## Matching a required volume per atom within a set of crystals of space group R3m

Using PBEsol in the unnamed plane-wave code, the volume per atom is calculated for one candidate after another, in order to find which of 13 crystals of space group R3m reaches 12.213 Å³ within 0.800 Å³. Already known for all candidates is the mean atomic mass, listed in the table below.

```
candidate    mean atomic mass (u)
MgZn4S5                     44.61
CdHg4Te4Se                 150.41
Al2GaInBAs5                 62.39
Ga2BiSb                    117.55
Na3TaSe3S                   64.86
Al2CS                       24.51
Zn4HgTe2Se3                 95.42
Au2AsCl                    126.08
WGeC2                       70.12
Zn5Te2Se2S                  77.21
In4CdSb4S                  109.08
HfTaVC2                     86.88
ZrTaNbVC4                   58.01
```

Since earlier results for crystals of space group R3m show that a higher mean atomic mass mostly accompanies a larger volume per atom, this relation serves as a guide in choosing among the candidates. Starting with Au2AsCl, the calculated volume per atom is 22.825 Å³. To lower the result, the search moves to a lower mean atomic mass: HfTaVC2, with 86.88 u, gives 12.233 Å³. This crystal is therefore the one sought, and the search ends.